### GeSnSe2S2 (single layer): lattice parameter b against share of Se replaced by Te

We look for the share of Se replaced by Te that brings the lattice parameter b of GeSnSe2S2 (single layer) to 13.339 Å. A deviation of 0.030 Å is allowed. The method is PBE, in GPAW. The available settings are 0, 25, 50, 75 and 100 %, and no others.

First run: 75 %. Result: 13.142 Å. Too low, and one run gives no direction. A second run follows at 50 %. It gives 12.979 Å. The last step went the wrong way. The next run is at 100 %, on the other side. It gives 13.359 Å. This is within the tolerance of the target value. We stop here after three runs. To hit 13.339 Å exactly, interpolation suggests a setting of about 97.7 %.